# Selecting a crystal from crystals of space group P3m1 by its band gap

To find the crystal among 11 crystals of space group P3m1 whose band gap is 0.55 eV, within 0.04 eV, the candidates were calculated one by one with Quantum ESPRESSO at the PBE level. The geometries were not relaxed as part of these calculations, but had been relaxed beforehand with PBEsol.

The mean atomic mass of every candidate is already known and is listed in the table below.

\begin{tabular}{lr}
\hline
candidate & mean atomic mass (u) \\
\hline
AlB3P2N2 & 18.67 \\
PtTeSe & 133.88 \\
Zn2Sn2SeS3 & 67.92 \\
CsRb3CuIrC4 & 69.31 \\
GaInSb2 & 107.02 \\
ScTaInC & 88.18 \\
Zn2Co2TeSeO2 & 60.90 \\
MgCdO2 & 42.18 \\
TiSiC2 & 24.99 \\
Y3Al2GaN6 & 39.54 \\
Zn2TeSe & 84.33 \\
\hline
\end{tabular}

Since earlier results for crystals of space group P3m1 show that a higher mean atomic mass generally comes with a smaller band gap, this was used as a guide in the search.

The first candidate is Y3Al2GaN6, whose band gap comes out as 1.47 eV.

The value is above the target, so the search moves to a candidate with a higher mean atomic mass. This is GaInSb2, whose mean atomic mass is 107.02 u, and it gives 0.00 eV.

A straight line through the last two results puts the target at a mean atomic mass of about 81.77 u. Of the remaining candidates, Zn2TeSe comes closest with 84.33 u, and it gives 0.56 eV.

Since this result lies within the tolerance, this crystal is the one being looked for, and the search was complete after three runs.